Crystals of three elements: screening by volume per atom

This section searches 10 crystals of three elements for one whose volume per atom is 9.7 Å³, within 0.6 Å³. Each candidate is calculated separately with rev-vdW-DF2 in CP2K 2026.2.

The candidates and their known mean atomic mass are listed below.

```
candidate	mean atomic mass (u)
Nb3SnS8 (P-4m2)	54.5
InBN2 (I-42d)	38.4
ScAlN2 (P4/mmm)	25.0
Si3GeC4 (P3m1)	25.6
Cd2SeS (R-3m)	84.0
TaPtSe4 (C2/m)	115.3
ZrHf2Se6 (P-3m1)	102.4
Rb2PtCl6 (Fm-3m)	64.3
LaYO3 (P3m1)	55.2
TiNbSi4 (F222)	42.2
```

The choice was guided by a trend found in earlier results for crystals of three elements: where the mean atomic mass is higher, the volume per atom is mostly larger as well. Starting with TiNbSi4, the calculated value is 14.5 Å³. To lower the result, a candidate with a lower mean atomic mass is selected: ScAlN2 (25.0 u), giving 10.1 Å³. This crystal is therefore the one sought.